The Fermi velocity of 8 crystals of the Cu3Au type that contain tungsten is calculated one candidate after another with PBEsol in VASP 6.6.1, until one is within 0.10 ×10⁵ m/s of 2.26 ×10⁵ m/s. For each candidate, the mean nearest-neighbour distance is already known from earlier calculations and is shown in the table.

```
candidate,mean nearest-neighbour distance (Å)
AgW3,2.8079
Ru3W,2.6998
W3Mo,2.8225
Fe3W,2.5246
Zn3W,2.6932
Co3W,2.5099
Ir3W,2.7288
PtW3,2.7931
```

Among crystals of the Cu3Au type that contain tungsten, a larger mean nearest-neighbour distance has mostly gone together with a higher Fermi velocity in earlier results, and the choice was made accordingly.

For the first candidate, Fe3W, the result is 3.05 ×10⁵ m/s. The value is above the target, and Co3W, with a smaller mean nearest-neighbour distance of 2.5099 Å, is tried next. It gives 2.31 ×10⁵ m/s. The result matches the target of 2.26 ×10⁵ m/s, so this is the crystal sought. The search took two runs.